Matching a required maximum zone-centre phonon frequency without LO shift within crystals of space group Pmma

This memo records a search among 12 crystals of space group Pmma for a maximum zone-centre phonon frequency without LO shift of 392.4 cm⁻¹ within 30.0 cm⁻¹, calculating one candidate at a time with SevenNet-0 in SevenNet 0.13.0. Candidate mean nearest-neighbour distances from earlier calculations are tabulated below.

```
candidate	mean nearest-neighbour distance (Å)
LaZrNO2	2.1628
CoNiSn2	2.5857
SnSiO4	1.7169
LuScAl2O6	1.9441
TaNbSi4	2.5406
CuAuSn2	2.7087
Si5Ge	2.3730
InCu3O2	1.9351
ZnCdSnO4	2.0610
ZrGeO4	1.9575
HfTaSi4	2.5602
LaHfNO2	2.1551
```

Earlier results for crystals of space group Pmma show that a larger mean nearest-neighbour distance mostly goes with a lower maximum zone-centre phonon frequency without LO shift. This guides the choice among crystals of space group Pmma.

Starting with CoNiSn2, the calculated maximum zone-centre phonon frequency without LO shift is 214.5 cm⁻¹.

Since the value falls short of the target, Si5Ge is chosen next for its smaller mean nearest-neighbour distance of 2.3730 Å. Result: 400.4 cm⁻¹.

This is the crystal sought, and the search ends.